The question is which of 13 crystals of three elements has a minimum direct gap of 0.66 eV, within 0.10 eV. The minimum direct gap is calculated for one candidate at a time with SCAN in VASP 6.6.1. The crystal structures had been relaxed with r2SCAN before these calculations. The following table gives the mean atomic mass of each candidate, which is already known.

```
candidate  structure  mean atomic mass (u)
MgPbSe2         R-3m                    97
K2SnI6         Fm-3m                   106
Zn2As2O7        C2/m                    36
Ta3NbO10          P1                    57
Al4Sb3P         Pmm2                    63
K2SnAs2         Ibam                    69
SiSn6O8        F-43m                    58
Al6MoO12         R-3                    24
ScTaO4        Cmc2_1                    48
HfSiO4            P2                    45
NaReO4        I4_1/a                    46
K4ZnBi2       C222_1                    91
Cs2SeBr6       Fm-3m                    92
```

Guiding the choice is a trend seen in earlier results for crystals of three elements, where a higher mean atomic mass mostly goes with a smaller minimum direct gap.

Starting with SiSn6O8, the calculation gives 2.02 eV.

This is too high, so a crystal with a higher mean atomic mass is next: K4ZnBi2, with 91 u. It gives 0.68 eV.

That value lies close enough to 0.66 eV, and this crystal ends the search after two runs.